Which biaxial strain in the (0001) plane brings the minimum direct gap of AlGaIn2O6 (R3) to 2.26 eV within 0.02 eV? Runs with PW91 in GPAW 26.7.0 answer this. Geometries were taken from an earlier relaxation with PBEsol. The search is limited to 0, +1, +2 and +3 %. Runs at other settings are not possible.

A first calculation at 0 % returns 2.35 eV.

The first run used an end setting and gave a value that was too high. Only settings on one side remain. The next is +2 %, which gives 2.14 eV.

A straight line through the last two runs reaches the target near +0.9 %. The closest available setting is +1 %, which gives 2.26 eV.

This is within the tolerance, so the search ends.